Which of 12 crystals of two elements has a maximum atomic spin moment of 2.4 μB, to within 0.1 μB? I answer it with MS-B86bl in VASP, one candidate after another. The density of states near the Fermi level of each candidate is known from earlier calculations and appears in the table below.

```
candidate   structure  DOS within 0.2 eV of the Fermi level (states/eV per atom)
ZrCo        CsCl type                                                       0.58
TiN           WC type                                                       0.47
MnCo        CsCl type                                                       0.74
NbFe3      Cu3Au type                                                       0.66
Fe3Pt      Cu3Au type                                                       1.04
Ti3Cu4         I4/mmm                                                       0.40
AlFe3           Fm-3m                                                       1.05
TaFe3      Cu3Au type                                                       0.62
VCo         CsCl type                                                       0.59
Co3Pt      Cu3Au type                                                       0.69
NiAu             R-3m                                                       0.78
Fe3Mo      Cu3Au type                                                       0.66
```

I let earlier results for crystals of two elements guide the choice. In those, the maximum atomic spin moment is mostly larger where the density of states near the Fermi level is higher. For TiN, the first candidate, the maximum atomic spin moment comes out at 0.6 μB. That is too low, so I take a crystal with a higher density of states near the Fermi level next: NiAu, whose density of states near the Fermi level is 0.78 states/eV per atom. It gives 0.9 μB. Too low, so I move to a higher density of states near the Fermi level. AlFe3 has 1.05 states/eV per atom and comes out at 2.4 μB. It falls within the tolerance, so this crystal is the one, found after three runs.